How the number of layers must be set to reach the wanted mean nearest-neighbour distance in BeSnS2 (Cm)

Task: determine the number of layers for which the mean nearest-neighbour distance of BeSnS2 (Cm) equals 2.219 Å to within 0.001 Å, using PBE+D3(BJ) calculations in VASP. The runs are restricted to 1, 2, 3 and 4 layers, and no other settings are available.

The first run, at 2 layers, gives 2.211 Å.

The value is below the target. With a single run the direction is unknown, so we try 1 layer, which gives 2.219 Å. This is within the tolerance of the target, so the search ends here.